For Tc (hcp), the aim is to locate the share of Tc replaced by Co at which the lattice parameter b equals 4.3056 Å within 0.0200 Å. The runs below were done with PBE in VASP 6.6.1. Calculations for this entry are available only at 0, 25, 50, 75 and 100 %.

At 25 %, the starting point, the calculation yields 4.6655 Å.

The result is above what is sought. To learn which way the setting should change, a second calculation is done at 0 %, which gives 4.7630 Å.

Moving in that direction took the value further from the target, so the next run is made at 50 %, in the opposite direction, and gives 4.5100 Å.

Taking a straight line through the previous two runs, the target falls at about 90 %, and the closest setting that can be used, 100 %, produces 4.3167 Å.

The result lies within the allowed deviation from the target, so the search ends after four runs.